For FeNi3 (Cu3Au type), we search for the pressure that brings the volume per atom to 10.62 Å³, within 0.02 Å³. Each run uses r2SCAN in the unnamed plane-wave code. The available runs use -2, 0, 1.5, 3 and 5 GPa, and nothing lies in between.

A first run at 0 GPa returns 10.85 Å³. At this point the value is too high. The next run uses 1.5 GPa, because pressure lowers the volume per atom, and it gives 10.78 Å³. The last two runs, joined by a straight line, point to about 4.9 GPa. At 5 GPa, the nearest available setting, we find 10.61 Å³. This meets the target of 10.62 Å³ within the tolerance, after three runs in total.